## A search over crystals of three elements for a target effective electron mass

We have 14 crystals of three elements. We want one with an effective electron mass of 0.291 mₑ, give or take 0.020 mₑ. Each candidate is calculated separately with GLLB-SC in GPAW. All structures had already been relaxed with PBEsol. The values here were calculated on those structures.

Earlier calculations already give the band gap for each candidate. The table shows them.

| candidate | band gap (eV) |
|---|---|
| GeSn2N4 (I-42d) | 1.676 |
| Zn2HgS3 (I-4m2) | 2.024 |
| Zn3CdTe4 (P-43m) | 1.803 |
| NaSbF6 (Fm-3m) | 9.309 |
| ZrSi5N8 (I-4) | 5.522 |
| Si3GeO8 (Cmmm) | 6.416 |
| MgZn3O4 (P3m1) | 2.998 |
| NaAlTe2 (I4/mcm) | 2.657 |
| Mg2TeSe (Cm) | 4.111 |
| RbLiS (P4/nmm) | 6.087 |
| Ga3InP4 (P-43m) | 2.112 |
| MgZnSe2 (Cm) | 3.306 |
| BaZrO3 (cubic perovskite) | 6.219 |
| ZnIn2S4 (spinel) | 2.640 |

Here is a rule of thumb for crystals of three elements. When the band gap is larger, the effective electron mass is mostly larger, too. Earlier results support this, and we use it to choose. We start with Zn2HgS3. The result is 0.157 mₑ. Too low. We move to MgZn3O4, whose band gap is larger at 2.998 eV. That gives 0.296 mₑ. That is close enough to the target. This crystal is the one, and it took two runs to find.